**Finding the biaxial strain in the (100) plane that gives Zr2N2O (I4/mmm) a desired band gap**

This section seeks the biaxial strain in the (100) plane at which Zr2N2O (I4/mmm) attains a band gap of 2.879 eV, to within 0.010 eV, using HSE06 as implemented in VASP. Before these calculations were carried out, the crystal structures had been relaxed with a different method, PBEsol. Calculations are available only at 0, +1, +2 and +3 %, so the answer can be given only in terms of these settings.

At 0 %, the initial run produces 2.720 eV.

With the first run at one end of the range producing a value that was too low, only settings lying on one side were left to examine. Of these, +2 % came next, and the result was 2.881 eV.

With this value inside the tolerance, the search is complete, having taken two runs in total.